Which of the crystals of three elements comes closest to the wanted minimum direct gap

This page tracks a search through 9 crystals of three elements for a minimum direct gap of 2.61 eV within 0.08 eV, with each candidate calculated separately in Elk at the AM05 level. These calculations start from structures that had already been relaxed with PBEsol. We already have the mean atomic mass for all candidates, and it is listed here.

```
candidate         structure  mean atomic mass (u)
Ga2AsP                P-4m2                  61.3
NaNbO3                 P4mm                  32.8
MgPbS2                 Pmmn                  73.9
Al2AsP                P-4m2                  40.0
ZnIn2S4                 I-4                  60.5
CsCdF3     cubic perovskite                  60.5
Sr3TeO2               P-3m1                  70.4
AlInP2                  R3m                  50.9
InAlSb2                P3m1                  96.3
```

Earlier results for crystals of three elements show that those with a higher mean atomic mass mostly have a smaller minimum direct gap, and this guides which candidate to try next.

The search begins with Al2AsP, at 1.41 eV. Below target. The next choice is NaNbO3, with a lower mean atomic mass of 32.8 u. Its result is 2.58 eV. This crystal therefore fulfils the search, which ends after two runs.